**A crystal of the required ionisation energy among sheets that contain sulfur**

The target was an ionisation energy of 7.037 eV, with a tolerance of 0.080 eV, and the candidates were 15 sheets that contain sulfur. Each run used r2SCAN+D3(BJ) in VASP 6.6.1 and covered a single candidate. The structures used here had first been relaxed with a different method, PBE+D3(BJ).

The band gap of each candidate was already known from earlier calculations and is listed below.

```
candidate,form,band gap (eV)
Sn3Se2S4,single layer,1.27
GaInS2,4 layers,1.69
Sb4Se3S3,2 layers,1.13
InS,3 layers,1.58
Sb4Te3S3,single layer,0.84
Sb2Te2S,single layer,1.05
SnSeS,single layer,1.22
Bi4Se3S3,single layer,1.30
Bi2S2O,2 layers,0.82
LaBiS2O,single layer,1.13
Bi2S3,"turned 180°, S over S",1.29
GaS,single layer,2.87
Sb4Te4SeS,2 layers,0.59
SnS2,"parallel, S over S",1.80
In2S3,3 layers,0.99
```

Earlier data on sheets that contain sulfur showed a larger band gap mostly paired with a higher ionisation energy. The next candidate was chosen with this in mind.

The search started with LaBiS2O. Its ionisation energy was 5.282 eV. Since the value was below the target, the search moved to a larger band gap with SnS2, at 1.80 eV, which gave 7.049 eV. With the value inside the tolerance around the target of 7.037 eV, this crystal was the answer, found after two runs.